The target is a lattice parameter a of 3.0185 Å for NaCoO2 (R-3m), with a tolerance of 0.0200 Å, and the setting to be varied is the share of Co replaced by In. The calculations are done with PBEsol in VASP. It should be kept in mind that the runs are restricted to the settings 0, 33.3, 66.7 and 100 %.

Starting at 0 %, the calculation returns 2.8903 Å. With the first run at an extreme setting and its value too low, all remaining choices lay on one side. Of these, 66.7 % was taken next. Its result was 3.1356 Å. By a linear estimate from the two most recent runs, the target lies at about 35 %. The calculation at the nearest available setting, 33.3 %, gives 3.0081 Å. This is close enough to the target to end the search, which took three runs in total.